I sought, among 14 crystals that contain oxygen, a crystal with a volume per atom of 12.2 Å³ within 0.3 Å³. The volume per atom was computed with MACE-MPA-0 in MACE, one candidate at a time.

To guide the search, I use the mean atomic mass, which is known for all candidates and given below.

| candidate | structure | mean atomic mass (u) |
|---|---|---|
| LaGaO3 | Pnma | 51.33 |
| LaScO3 | C2/c | 46.37 |
| ZrHfSn2O6 | Pmm2 | 60.31 |
| Na3PtO2 | P4_2/mnm | 49.34 |
| SrCaHf2O6 | I-42m | 58.07 |
| ZrHf2TiO8 | Amm2 | 52.01 |
| NbGaO4 | C2/m | 37.77 |
| CaSnB2O6 | R-3 | 27.64 |
| Li2ZnGeO4 | C2/m | 26.99 |
| TiSiGe2O8 | Pmmn | 29.10 |
| SrTi2GeO6 | P4/mmm | 35.20 |
| Gd2SeO2 | P-3m1 | 85.09 |
| Mg3CdSn2O8 | Imm2 | 39.34 |
| KCa2OsO6 | Fm-3m | 40.55 |

My choice is guided by earlier results for crystals that contain oxygen, in which those with a higher mean atomic mass mostly also show a larger volume per atom.

The search starts with ZrHfSn2O6. Its volume per atom is 15.0 Å³. Too high. The next choice is therefore LaScO3, with a lower mean atomic mass of 46.37 u. Its result is 13.6 Å³. The straight line through the previous two points meets the target at a mean atomic mass near 32.43 u. I chose SrTi2GeO6, at 35.20 u, as the nearest remaining candidate and found 12.1 Å³. I stop here, since this crystal meets the target of 12.2 Å³.